Finding a crystal with a chosen density among crystals of two elements

Which of 11 crystals of two elements has a density of 8.1 g/cm³, within 0.2 g/cm³? I calculate the density candidate by candidate with PBE in VASP. The table lists the known mean atomic mass of each candidate.

| candidate | mean atomic mass (u) |
|---|---|
| NaZr2 (cubic Laves) | 68.48 |
| W3Ge (Cu3Au type) | 156.04 |
| TiSi2 (cubic Laves) | 34.68 |
| K3Be (P-6m2) | 31.58 |
| Zn3C4 (Pm-3m) | 34.88 |
| ReBr2 (fluorite) | 115.34 |
| Ga2B3 (R-3m) | 34.38 |
| VBe (rock salt) | 29.98 |
| Sn3I2 (P-3m1) | 121.99 |
| PbF2 (Pnma) | 81.73 |
| Al3Pd (Immm) | 46.84 |

Among crystals of two elements, a higher mean atomic mass has mostly gone with a higher density in earlier results. I let this guide my choice.

The first candidate is Al3Pd, which gives 3.9 g/cm³.

The value is below the target. I move to PbF2, whose mean atomic mass is higher (81.73 u), and obtain 8.0 g/cm³.

With this crystal the target is met, and I end the search after two runs.